We sought, among 12 films that contain selenium, a crystal with an ionisation energy of 5.20 eV to within 0.07 eV. Candidates were calculated one after another with HSE06 using VASP. Prior to these calculations, the geometries were relaxed with r2SCAN. The band gap of each candidate, known from earlier calculations, is listed in the following table.

```
candidate          crystal structure    film  band gap (eV)
Cu2SiSe3(010)                     Cc   5.8 Å           0.46
Cd2TeSe(100)                  P4/nmm   4.2 Å           1.36
FeAsSe(010)                   P2_1/c   8.7 Å           0.26
AgSbSe(010)                     Pnma   6.4 Å           1.38
In2AgAsSe2(100)                I-4m2   4.3 Å           1.13
Zn2TeSe(11-20)                   R3m   8.3 Å           2.68
Cd3SeS2(010)                    Imm2  12.6 Å           2.23
Be4CdSe2S3(11-20)                R3m   7.2 Å           3.67
PbSe(110)                  rock salt  13.2 Å           1.51
NaCuSe(100)                   P4/nmm  10.1 Å           1.11
InCuSe2(110)                   I-42d   6.1 Å           1.60
ZnHgSe2(11-20)                  P3m1   4.1 Å           2.88
```

Earlier results establish a tendency within films that contain selenium: those with a larger band gap mostly have a higher ionisation energy. The candidates were chosen with this in mind.

For AgSbSe(010), the first candidate, the calculation yields 5.35 eV.

The value lies above the target. The next candidate, In2AgAsSe2(100), has a smaller band gap of 1.13 eV and gives 5.11 eV.

The value lies below the target. The next candidate, Cd2TeSe(100), has a larger band gap of 1.36 eV and gives 5.21 eV.

This crystal thus satisfies the target of 5.20 eV within the tolerance and is the one sought.